### Finding the biaxial strain in the (001) plane at which SiGeO4 (P2_1/c) reaches a set density

Sought is the biaxial strain in the (001) plane that brings the density of SiGeO4 (P2_1/c) to 5.066 g/cm³, to within 0.010 g/cm³, as calculated with PBE in VASP. Results can be obtained for 0, +0.75, +1.5 and +2.25 %, and for no other settings.

Run one is made at +1.5 % and gives 5.030 g/cm³. Here the value is too low. It is known that stretching a crystal usually lowers its density, so +0.75 % is chosen next. The run gives 5.086 g/cm³. Between the neighbouring settings +0.75 % and +1.5 % the result passes the target of 5.066 g/cm³, yet both miss the tolerance. So the search ends without a match. +0.75 % comes closest with 5.086 g/cm³, and a straight line between the two points gives about +1.02 % for the target.